**Searching films that contain lithium for a given ionisation energy**

Which of 12 films that contain lithium has an ionisation energy of 5.3 eV, to within 0.1 eV? The ionisation energy is calculated with PBEsol in GPAW, one candidate at a time. The structures used here were relaxed in advance at the PBE level.

Each candidate has a known band gap from earlier calculations. They are as follows.

```
candidate       crystal structure                     film  band gap (eV)
NaLiSe(110)                     –  10 Å, Li at the surface          2.228
LiNbO2(11-20)            P6_3/mmc                    7.3 Å          0.412
LiSi2N3(110)               Cmc2_1                    9.2 Å          3.611
Li2SnN2(10-11)              P-3m1                    7.6 Å          1.199
LiCdAs(110)          half-Heusler                    6.7 Å          0.530
Li4Cl3F(10-10)                  –   14 Å, F at the surface          5.700
LiNO2(010)                   Imm2                   12.9 Å          1.852
NaLiC2(100)                  Imm2                    4.1 Å          3.888
LiMgP(10-10)                P-62m                   22.7 Å          0.262
LiAg3Cl4(100)                C2/m                   12.8 Å          1.629
LiInO2(001)              I4_1/amd                    9.5 Å          0.932
LiNbS3(11-20)                 R3c                   12.6 Å          0.907
```

In earlier results for films that contain lithium, the ionisation energy was mostly higher where the band gap was larger. This rule, limited to films that contain lithium, informs the selection. The first candidate is Li4Cl3F(10-10), with an ionisation energy of 7.0 eV. That is too high, so next comes a crystal with a smaller band gap: LiSi2N3(110), at 3.611 eV. It gives 5.5 eV. Too high. The next candidate should have a smaller band gap, so NaLiSe(110) (2.228 eV) is tried. It gives 5.3 eV. This is the crystal in question, and the search ends.